The question here is which biaxial strain in the (001) plane gives LiInO2 (I4_1/amd) a minimum direct gap of 4.002 eV, to within 0.006 eV. Calculations with HSE06@PBE, run in GPAW 26.7.0, are used to answer it. Lattice and atomic positions were taken from an earlier relaxation carried out with PBEsol. Calculations are available only at the following settings: -1, 0, +1 and +2 %.

The first run, at 0 %, gives 4.032 eV. The result exceeds the target. With only one run the direction is unclear, so +2 % is tried as a second point and gives 3.953 eV. Assuming a straight-line dependence through the last two runs, the target would be met at about +0.8 %. At +1 %, the nearest available setting, the result is 3.999 eV. With this the target of 4.002 eV is met within the tolerance, and the search is complete.

Each run mentioned above appears once in the table below, in the order of execution.

| strain (%) | minimum direct gap (eV) |
|---|---|
| 0 | 4.032 |
| 2 | 3.953 |
| 1 | 3.999 |